The question is at which pressure the change in volume per atom of HfSnPb2O6 (P4/mmm) reaches −6.9 %, within 0.3 %. I answered it with calculations using r2SCAN in VASP 6.6.1. As for the grid, it covers 5, 10, 15 and 20 GPa and nothing in between, since no other settings could be run.

Starting at 20 GPa, the result is −8.7 %.

With the first run at the end of the range already too low, the search could only move one way. Running 10 GPa gave −4.9 %.

The last two results, joined by a straight line, hit the target at roughly 15.3 GPa. So next is 15 GPa, giving −6.9 %.

That is within tolerance of the target, so the search stops here.